For Ta (bcc), we look for the uniaxial strain along z that brings the shortest interatomic distance to 2.861 Å, allowing a deviation of 0.002 Å, and we do so by running PBE calculations in the unnamed plane-wave code. In answering this, we are restricted to the settings at which a run can be made, namely -3, -2.5, -2, -1.5, -1, -0.5, 0, +0.5, +1, +1.5, +2, +2.5 and +3 %.

We begin at 0 %, where the calculation yields 2.875 Å. To correct a value that is too high, we use the fact that stretching a crystal usually moves its atoms apart. It points to -1.5 % as the next setting, for which we find 2.861 Å. That falls within the tolerance, so no further runs are needed, and the search is complete after two runs.